Goal: find the share of Ga replaced by Al at which Ga2O3 (C2/m) has a lattice parameter c of 5.649 Å, within 0.010 Å. We use AM05 calculations in SIESTA. Values are available at 0, 25, 50, 75 and 100 %. Other settings have no entries.

First run: at 50 %, 5.736 Å.

Too high. A single run gives no direction, so we try 25 %. The result is 5.798 Å.

A straight line through the last two runs reaches the target at about 85 %. The nearest available setting is 75 %. It gives 5.699 Å.

The last step went the right way but not far enough. The next run is at 100 %, further on. It gives 5.651 Å.

This is close enough to 5.649 Å. The search is complete.